The search is for a crystal among 10 crystals that contain gold whose density is 9.5 g/cm³ within 0.2 g/cm³. Calculations with PBEsol in Quantum ESPRESSO are done for one candidate at a time.

Values of mean atomic mass are known in advance for all candidates and are shown below.

| candidate | mean atomic mass (u) |
|---|---|
| K6InAuS4 (R-3) | 56.22 |
| ZnAu2O4 (I4_1/amd) | 74.76 |
| TaAu (P4/mmm) | 188.96 |
| Sr2AuSb (Heusler) | 123.49 |
| AuSbS2 (R-3m) | 95.71 |
| In6Au2Sn (P-3m1) | 133.51 |
| NaAuTe (P6_3/mmc) | 115.85 |
| Ba2AuN (R3m) | 121.41 |
| AuSb2 (Pa-3) | 146.83 |
| Cu2AuSn (Cmcm) | 110.69 |

Since earlier results for crystals that contain gold show that a higher density is mostly found together with a higher mean atomic mass, the candidates were chosen accordingly.

The first candidate is Sr2AuSb, for which a density of 7.0 g/cm³ is obtained. This is too low, so a crystal with a higher mean atomic mass is taken next: AuSb2, with a mean atomic mass of 146.83 u. It gives 9.8 g/cm³. The linear estimate based on the last two points gives a mean atomic mass of about 144.33 u. Among the candidates not yet calculated, In6Au2Sn is closest at 133.51 u. It gives 8.7 g/cm³. No crystal meeting the criterion was identified in three runs. The required mean atomic mass is estimated to lie between 133.51 u and 146.83 u, judging from the results obtained and the rule followed in the search. None of the candidates not yet computed has a value in that range. The best result was recorded for AuSb2: 9.8 g/cm³.